Search among crystals that contain nickel for a specified maximum instantaneous d-shell moment

A maximum instantaneous d-shell moment of 1.77 μB, to within 0.07 μB, is sought among 15 crystals that contain nickel. One candidate at a time is calculated with PBEsol+DMFT in w2dynamics 1.1.5 on the bands of Quantum ESPRESSO 7.5. The geometries used here had been relaxed with PBEsol. DMFT describes the paramagnet at 600 K. The table below lists the candidates together with their maximum lasting d-shell moment, as obtained in earlier calculations.

| candidate | structure | max. lasting moment of a d shell (μB) |
|---|---|---|
| CoNi | R-3m | 0.87 |
| Mn2FeNi | P2/m | 1.46 |
| CoNiPt4 | P4/nmm | 1.33 |
| Co3Ni2IrRu2 | Pmmm | 0.87 |
| NdAl2Ni | Cmcm | 0.03 |
| InNi4Sn2Sb | I4/mmm | 0.08 |
| NiH3 | R-3c | 0.03 |
| Fe2Ni3Pd3 | Pm | 2.52 |
| FeCo2Ni | P2/m | 1.98 |
| MnNi6Sn | P4/mmm | 3.37 |
| Co2NiAg | P4/mmm | 1.47 |
| NiO | R-3m | 1.88 |
| SmNiO3 | cubic perovskite | 0.45 |
| Fe2Ni2Pt5Si | P4/mmm | 2.60 |
| SrTaNiAs2 | I-4m2 | 0.08 |

The choice is guided by earlier results for crystals that contain nickel, in which the maximum instantaneous d-shell moment is mostly larger where the maximum lasting d-shell moment is larger.

1. A first calculation is made for MnNi6Sn, giving 3.57 μB.
2. As the value lies above the target, CoNi is selected, having a smaller maximum lasting d-shell moment of 0.87 μB. It gives 1.63 μB.
3. As the value lies below the target, CoNiPt4 is selected, having a larger maximum lasting d-shell moment of 1.33 μB. It gives 1.80 μB.

The target, 1.77 μB, is met by this crystal, which is therefore the one sought.